The goal is an in-plane stress of -6.515 GPa for PbZrO3 (Amm2), within 0.600 GPa. We look for the biaxial strain in the (001) plane that gives it. The runs use PBE in VASP. There are runs at -2.4, -1.2, +1.2 and +2.4 %. Those are the only settings we can use.

The first run is at +2.4 %. It gives 5.614 GPa. The value came out too high. What we know is that more stretching needs more tensile stress. So -1.2 % is the sensible next step. It gives -3.076 GPa. Use the last two points for a linear estimate. That gives about -2.6 %. The available setting nearest to it is -2.4 %, with -6.309 GPa. This meets the target -6.515 GPa within the tolerance. No more runs are needed.